Using PBE in GPAW, we calculate the density of states near the Fermi level of Si2GeC (P-4m2) at several values of the biaxial strain in the (001) plane until it reaches 0.175 states/eV per atom, within 0.005 states/eV per atom. Here the available settings are -2, -1, 0, +1 and +2 %, and results exist for no others.

Starting at 0 %, the result is 0.207 states/eV per atom. This is too high, and with a single run it is not clear which way to go, so a second run is made at -2 %. It gives 0.242 states/eV per atom. A straight line through the last two runs reaches the target at about +1.8 %. The nearest available setting is +2 %, which gives 0.145 states/eV per atom. The linear estimate from the last two runs is about +0.8 %, so the next run is at the nearest available setting, +1 %. It gives 0.175 states/eV per atom. With this result inside the tolerance, the search is finished.

The following table gathers the runs from the steps above, kept in the sequence in which they were made.

| strain (%) | DOS within 0.2 eV of the Fermi level (states/eV per atom) |
|---|---|
| 0 | 0.207 |
| -2 | 0.242 |
| 2 | 0.145 |
| 1 | 0.175 |